Calculations with SIESTA at the WC level are applied to 12 crystals of three elements, one at a time, to find a crystal whose longitudinal speed of sound is 4.3 km/s within 0.2 km/s. The table below lists the mean nearest-neighbour distance of each candidate, taken from earlier calculations.

\begin{tabular}{lr}
\hline
candidate & mean nearest-neighbour distance (Å) \\
\hline
Pb3Te2S (P-3m1) & 3.114 \\
NaSbSe2 (R-3m) & 2.930 \\
Li2PbO2 (C2/c) & 1.926 \\
ZnGeAs2 (I-42d) & 2.451 \\
BaTaO3 (cubic perovskite) & 2.207 \\
In2BrCl (R-3m) & 3.168 \\
Sn3TeSe2 (Immm) & 3.019 \\
MgGeN2 (R3m) & 1.894 \\
YIn2N3 (P-3m1) & 2.371 \\
Cs2BrCl (Heusler) & 3.588 \\
MgZn2Se3 (I-4m2) & 2.489 \\
FeRuS4 (P2/m) & 2.243 \\
\hline
\end{tabular}

Earlier results for crystals of three elements show that those with a larger mean nearest-neighbour distance mostly have a lower longitudinal speed of sound, and this trend guided the choice of candidates.

The first calculation, for FeRuS4, returns 7.8 km/s. As the result exceeds the target, the search turns to a crystal with a larger mean nearest-neighbour distance, namely In2BrCl (3.168 Å), and obtains 2.7 km/s. Joining the last two results by a straight line suggests a mean nearest-neighbour distance near 2.878 Å. The nearest remaining candidate is NaSbSe2, with 2.930 Å, for which the result is 3.8 km/s. Since the target is undershot, the next candidate is MgZn2Se3, whose mean nearest-neighbour distance is smaller at 2.489 Å, and it returns 4.3 km/s. This crystal is therefore the one that was sought, and the search ended there.